We search 12 crystals of three elements for one with a formation energy of -0.70 eV/atom, within 0.10 eV/atom, and calculate the formation energy with PBE in VASP for one candidate at a time.

The following table collects the mean nearest-neighbour distance of the candidates from earlier calculations.

| candidate | mean nearest-neighbour distance (Å) |
|---|---|
| ZrIn2N3 (Immm) | 2.31 |
| MgHfO3 (Cmcm) | 2.07 |
| Ta2VO6 (P-42_1m) | 1.96 |
| Al5Cu3Pt2 (P4/mmm) | 2.62 |
| InCuSn2 (P-6m2) | 2.79 |
| Ba3Zr2O7 (I4/mmm) | 2.27 |
| Mg2CdO3 (P3m1) | 2.02 |
| Hg3TeSe2 (P-3m1) | 2.93 |
| Cd2P2O7 (C2/m) | 1.68 |
| NbSiN2 (P3m1) | 1.84 |
| Sc6AlN7 (C2/m) | 2.19 |
| BaPd2As2 (P4/mmm) | 2.76 |

Earlier results for crystals of three elements show that those with a larger mean nearest-neighbour distance mostly have a higher formation energy, and this guides the choice.

The first candidate is Hg3TeSe2, and its formation energy comes out at -0.03 eV/atom.

To bring the value down, we take BaPd2As2, a crystal with a smaller mean nearest-neighbour distance of 2.76 Å. The result is -0.77 eV/atom.

With -0.77 eV/atom, BaPd2As2 reaches the target of -0.70 eV/atom. The search takes two runs.